The task is to find, among 12 crystals of four elements, a crystal whose mean nearest-neighbour distance is 2.623 Å to within 0.030 Å. The mean nearest-neighbour distance is computed with PBE in GPAW 26.7.0, one crystal after another. The following table gives the known mean atomic mass of each candidate.

| candidate | mean atomic mass (u) |
|---|---|
| CaZrIn3Sn3 (P4mm) | 103.99 |
| Ba2ZrNbO6 (P4/mmm) | 55.48 |
| HfWMo2N4 (P2/m) | 76.28 |
| Si5GeSnC3 (Cm) | 36.78 |
| InTlAsP (Pmm2) | 106.27 |
| MgCd2Te2Se (P3m1) | 97.22 |
| YScAl2O6 (P-3m1) | 28.38 |
| ZrTaAlC3 (Imm2) | 55.86 |
| Ta4NbWC6 (P3m1) | 89.38 |
| YAl2SiGe (P3m1) | 48.72 |
| Hg3Pb3Se4S2 (P4mm) | 133.61 |
| AlPbAsSe (P4/mmm) | 97.02 |

For crystals of four elements, earlier results suggest a simple rule: a higher mean atomic mass usually means a larger mean nearest-neighbour distance. We let this rule steer the search.

The first calculation, for Hg3Pb3Se4S2, gives 2.834 Å. The value exceeds the target, so InTlAsP, with a lower mean atomic mass of 106.27 u, comes next and gives 2.630 Å. That makes it the crystal we set out to find.